We want to find the biaxial strain in the (100) plane at which MgGeN2 (Pna2_1) has a mean nearest-neighbour distance of 1.9125 Å, within 0.0010 Å. The runs are done with LDA in Quantum ESPRESSO. Keep in mind that calculations are available only at 0, +1, +2 and +3 %, so the answer has to be one of these settings.

We start at 0 % and obtain 1.8985 Å.

So far the result is too low. Recall that stretching a crystal usually moves its atoms apart. Following that, we try +1 % next and obtain 1.9058 Å.

Fitting a straight line to the last two results suggests +1.9 %. Rounding to the nearest available setting, we run +2 % and get 1.9121 Å.

That is close enough to the target of 1.9125 Å, and the search ends after three runs.